### Search among crystals that contain germanium for a given shear modulus

Goal: find one of 10 crystals that contain germanium with a shear modulus of 79.5 GPa, within 3.0 GPa. Candidates are calculated one by one with MACE-MPA-0 in MACE.

Earlier calculations give the volume per atom of every candidate. The values are listed below.

| candidate | volume per atom (Å³) |
|---|---|
| KLaGeO4 (P4/nmm) | 14.225 |
| SrSi2Ge2 (P-3m1) | 22.886 |
| Mg2SiGeO6 (C2/m) | 8.925 |
| Pd3PtSi2Ge2 (Cm) | 15.668 |
| NiPd5SiGe2 (Pm) | 14.854 |
| Zn3Ni12Ge (Im-3m) | 11.434 |
| Zn3SiGe2P6 (C2) | 20.278 |
| Ir4SiGe3 (Cm) | 16.036 |
| SiGe5Sb8 (Pm) | 32.126 |
| TiV2WGe8 (C222) | 15.160 |

Among crystals that contain germanium, a larger volume per atom mostly goes with a lower shear modulus. Earlier results show this, and the search uses it.

The first candidate is SrSi2Ge2. Its shear modulus comes out as 14.1 GPa.

Below the target, so we move to a smaller volume per atom. Mg2SiGeO6 has 8.925 Å³ and gives 78.3 GPa.

This is the one that was looked for. The search stops after two runs.